In this example we had 10 crystals that contain potassium and wanted to find one with a mean nearest-neighbour distance of 2.041 Å, within 0.030 Å. We calculated the mean nearest-neighbour distance with LDA in SIESTA 5.4.2, one candidate at a time. Before starting, we collected the known mean atomic mass of each candidate in a table.

| candidate | structure | mean atomic mass (u) |
|---|---|---|
| K2ZnHgAs2 | P-6m2 | 82.33 |
| KYNb2O6 | I-42m | 40.98 |
| KInSeO | Pmm2 | 62.22 |
| KYSe2 | R-3m | 71.49 |
| K3LiNb4O12 | R3m | 34.39 |
| KNaTaNbO6 | Pmmm | 43.19 |
| KTiCuN2 | P-4m2 | 35.70 |
| K8Si3SnO12 | Pm | 29.49 |
| KCoF3 | cubic perovskite | 31.01 |
| KAlO2 | Fd-3m | 24.52 |

From earlier results we knew that, for crystals that contain potassium, the mean nearest-neighbour distance mostly rose with the mean atomic mass. So when we needed a larger mean nearest-neighbour distance, we looked at candidates with a higher mean atomic mass.

We began with KYNb2O6 and obtained a mean nearest-neighbour distance of 2.102 Å.

Since the value was too high, the next candidate needed a lower mean atomic mass. We took KTiCuN2 (35.70 u), which gave 2.147 Å.

With KTiCuN2 the value went the wrong way, even though the rule of thumb said otherwise. The mean atomic mass was clearly not the only factor. We kept searching. We were above the target. Following the rule of thumb, we tried K8Si3SnO12, whose mean atomic mass of 29.49 u is lower. The result was 2.032 Å.

That was close enough, and we had found the crystal we were after.